The question was which of 13 crystals that contain tin had a shear modulus of 133.7 GPa, within 5.0 GPa. The shear modulus was calculated with PET-OMat-S in UPET 0.3.1, one candidate at a time.

Earlier calculations had already given the mean nearest-neighbour distance for every candidate. These values are collected below.

| candidate | structure | mean nearest-neighbour distance (Å) |
|---|---|---|
| Co4GeSn | Pmc2_1 | 2.4471 |
| Si5Ge6Sn | Pmm2 | 2.4400 |
| AlFe2Sn | R-3m | 2.5173 |
| SiGeSn2S8 | C2 | 2.2282 |
| Th5Sn3 | P6_3/mcm | 3.2175 |
| Sn5TeSe4 | C2/m | 3.0240 |
| ZrCo2SnH6 | Amm2 | 1.7327 |
| Zr2HfSn3N8 | C2/m | 2.1395 |
| Cs3RbAu7Sn2 | R3m | 3.0030 |
| Si5SnN8 | R-3m | 1.8526 |
| Si2SnC3 | Cm | 1.9357 |
| NiCu5Sn2 | Pm | 2.6013 |
| GeSnO4 | Cmmm | 1.9528 |

Previous results had indicated that, among crystals that contain tin, a larger mean nearest-neighbour distance usually meant a lower shear modulus, and candidates were chosen with this in view.

The first candidate was Co4GeSn, whose shear modulus came out at 63.6 GPa. The result fell short of the target, and a candidate with a smaller mean nearest-neighbour distance was chosen, Si2SnC3 at 1.9357 Å. This gave 130.7 GPa. This crystal was therefore the one sought, and the search ended after two runs.